# Worked example: choosing from crystals that contain iodine by formation energy

The task is to find, among 10 crystals that contain iodine, a crystal whose formation energy is -1.04 eV/atom within 0.03 eV/atom. Each candidate is calculated in turn with PBEsol, using VASP. The following table lists the volume per atom of the candidates, as found in earlier calculations.

| candidate | structure | volume per atom (Å³) |
|---|---|---|
| Cs2Cd2I5Br | I4/mmm | 39.63 |
| CsTlICl | P4mm | 44.29 |
| K2SnI6 | Fm-3m | 41.18 |
| Cs2SnI4Br2 | Imm2 | 40.87 |
| Li4PbSe2I2 | P4/mmm | 26.96 |
| Cu2PI | R-3m | 17.38 |
| KBi4IO6 | P6/mmm | 25.27 |
| In2IBr | C2/m | 32.53 |
| Rb4I3Br | Pm-3m | 46.75 |
| Cs2AgBiI4Br2 | I4/mmm | 39.97 |

Earlier results for crystals that contain iodine show that those with a larger volume per atom mostly have a lower formation energy. We use this to guide the choice. The search opens with Cu2PI, which gives 0.06 eV/atom. The result is above the target. The next candidate should have a larger volume per atom, and Cs2AgBiI4Br2, at 39.97 Å³, gives -1.11 eV/atom. A linear estimate from the last two results points to a volume per atom of roughly 38.62 Å³. Among those not yet tried, Cs2Cd2I5Br lies nearest with 39.63 Å³, and we obtain -1.15 eV/atom. Against expectation, Cs2Cd2I5Br moves us away from the target, so the volume per atom alone cannot guide the choice. We go on. To bring the value up, we move to Li4PbSe2I2, whose volume per atom of 26.96 Å³ is smaller. Its result is -1.02 eV/atom. With this result we have found the crystal sought, and the search ends.